## Search among crystals that contain titanium for a target volume per atom

This search goes through 8 crystals that contain titanium to find a volume per atom of 12.633 Å³ within 0.300 Å³. The calculations use LDA in the unnamed code, one candidate at a time.

The table gives the known mean atomic mass for every candidate.

| candidate | structure | mean atomic mass (u) |
|---|---|---|
| Ti2C | Fd-3m | 35.9 |
| Ti4AlC3 | P6_3/mmc | 31.8 |
| TiAl | WC type | 37.4 |
| Ti3Al | P6_3/mmc | 42.6 |
| BaTiO3 | R3m | 46.6 |
| TiN | rock salt | 30.9 |
| Ti3AlC2 | P6_3/mmc | 32.4 |
| TiMoB4 | P6/mmm | 31.2 |

The choice of candidates is guided by earlier results for crystals that contain titanium. In these, the volume per atom is mostly larger when the mean atomic mass is higher.

The first candidate is TiMoB4, with a volume per atom of 8.283 Å³. This result is too low, so the next candidate should have a higher mean atomic mass. It is TiAl, with a mean atomic mass of 37.4 u, and gives 15.768 Å³. A straight line through the last two results puts the target at a mean atomic mass of about 34.8 u. Of the remaining candidates, Ti2C comes nearest, with 35.9 u. It gives 12.697 Å³. The crystal therefore meets the target. No further candidates were examined.